## Finding the pressure that gives TaAs (I4_1md) the wanted Poisson's ratio

I want to find the pressure at which the Poisson's ratio of TaAs (I4_1md) reaches 0.2984, within 0.0010, using PBEsol calculations in VASP 6.6.1. The settings open to me are 0, 4, 8 and 12 GPa, and nothing else.

Run 1 at 4 GPa: 0.2857.

Below target. One run is not enough to choose a direction, so next is 12 GPa, giving 0.2984. That matches 0.2984 within tolerance. Done.